### Selecting from crystals of space group P3m1 a crystal with a chosen effective hole mass

We now seek, among 13 crystals of space group P3m1, a crystal with an effective hole mass of 1.52 mₑ, allowing 0.02 mₑ. The effective hole mass is obtained with r2SCAN in the unnamed plane-wave code for one candidate after another.

Earlier calculations give the band gap of every candidate. These values are collected in the following table.

\begin{tabular}{lr}
\hline
candidate & band gap (eV) \\
\hline
BeCdHgSe3 & 0.65 \\
Ba3Sr2Ta2Nb2O15 & 3.67 \\
Sr3SnSe & 0.81 \\
HfAlCN & 0.36 \\
Mg2ZnCdSe4 & 1.88 \\
RbGaSbH & 1.04 \\
Y3ScAl4In4N12 & 1.97 \\
ScIn5N6 & 0.58 \\
HfSi3C4 & 1.41 \\
ScGa5N6 & 2.47 \\
AlGaBP3 & 1.26 \\
Mg2CdHgTe4 & 0.96 \\
MgZn2CdS4 & 2.19 \\
\hline
\end{tabular}

Earlier results for crystals of space group P3m1 show that those with a larger band gap mostly have a larger effective hole mass. This guides the choice of the next candidate. For Mg2CdHgTe4, the first candidate, the calculation gives an effective hole mass of 0.24 mₑ. This is too low, so the next candidate should have a larger band gap: Ba3Sr2Ta2Nb2O15, with a band gap of 3.67 eV. It gives 1.53 mₑ. At 1.53 mₑ, Ba3Sr2Ta2Nb2O15 meets the target of 1.52 mₑ, so the search is complete.